Which of the crystals of two elements has the wanted transverse speed of sound?

The task is to find, among 11 crystals of two elements, a crystal whose transverse speed of sound is 4.746 km/s. A deviation of 0.100 km/s is allowed. The calculations use r2SCAN in VASP 6.6.1, one crystal after another.

Each candidate comes with a known mean atomic mass, shown in the table.

```json
[
  {"candidate": "GeSn", "structure": "P-3m1", "mean atomic mass (u)": 95.67},
  {"candidate": "Nb3Pt", "structure": "Pm-3n", "mean atomic mass (u)": 118.45},
  {"candidate": "Ta2O5", "structure": "Pmmn", "mean atomic mass (u)": 63.13},
  {"candidate": "MoC", "structure": "WC type", "mean atomic mass (u)": 53.98},
  {"candidate": "Fe3Ni", "structure": "Fm-3m", "mean atomic mass (u)": 56.56},
  {"candidate": "TaIr5", "structure": "C2/m", "mean atomic mass (u)": 190.34},
  {"candidate": "HgP4", "structure": "P2_1/c", "mean atomic mass (u)": 64.90},
  {"candidate": "MgRh", "structure": "CsCl type", "mean atomic mass (u)": 63.61},
  {"candidate": "VAl3", "structure": "I4/mmm", "mean atomic mass (u)": 32.97},
  {"candidate": "MnAl2", "structure": "P4/mmm", "mean atomic mass (u)": 36.30},
  {"candidate": "AlMo", "structure": "Cmmm", "mean atomic mass (u)": 61.47}
]
```

To choose, we look at earlier results for crystals of two elements. There, a lower transverse speed of sound mostly goes with a higher mean atomic mass.

For VAl3, the first candidate, we get 5.414 km/s. We are too high. A crystal with a higher mean atomic mass should help. Fe3Ni has 56.56 u and gives 3.332 km/s. A linear estimate from the last two results gives a mean atomic mass of about 40.54 u. Among the crystals left, MnAl2 is nearest, at 36.30 u. There we get 4.389 km/s. Summary of the search. Lower bound on the mean atomic mass: 32.97 u. Upper bound: 36.30 u. Both bounds follow from the results so far and the search rule. Untried candidates in this range: none. Closest result: MnAl2, with 4.389 km/s.